At which biaxial strain in the (10-10) plane does the volume per atom of ZnSnO3 (R-3) reach 11.29 Å³, within 0.01 Å³? We answer this with rigid-ion Morse calculations in LAMMPS. We can only run the calculations at -0.5, 0, +0.5 and +1 %.

Starting at 0 % yields 11.22 Å³. So far the result is too low. We know that stretching a crystal usually gives it more volume. This points to +1 %, which gives 11.37 Å³. A linear estimate from the last two runs points to about +0.47 %. We run the nearest setting, +0.5 %, and get 11.29 Å³. This lies within the tolerance of the target. The search took three runs.